I am looking for a crystal among 8 crystals of space group Pmma whose Debye temperature is 359.9 K, within 8.0 K. Each candidate is calculated in turn with r2SCAN in VASP. Earlier calculations already give the mean nearest-neighbour distance for every candidate. These values are collected in the following table.

```
candidate	mean nearest-neighbour distance (Å)
NbPt	2.7839
OsRe	2.6944
MgCd	3.0317
TaPt	2.7891
PtW	2.7414
SiGe	2.3871
ScTi	2.9310
GeSn	2.5987
```

The choice is guided by earlier results for crystals of space group Pmma. In these, crystals with a larger mean nearest-neighbour distance mostly have a lower Debye temperature.

First candidate: TaPt, with a Debye temperature of 305.9 K.

The result is below the target. I turn to a crystal with a smaller mean nearest-neighbour distance, OsRe (2.6944 Å), which gives 458.9 K.

The last two results, on a straight line, call for a mean nearest-neighbour distance near 2.7557 Å. PtW comes closest with 2.7414 Å and gives 371.6 K.

A linear estimate from the last two results gives a mean nearest-neighbour distance of about 2.7477 Å. The closest remaining candidate is NbPt (2.7839 Å). Its result is 361.6 K.

That matches the target of 359.9 K, and the search stops after four runs.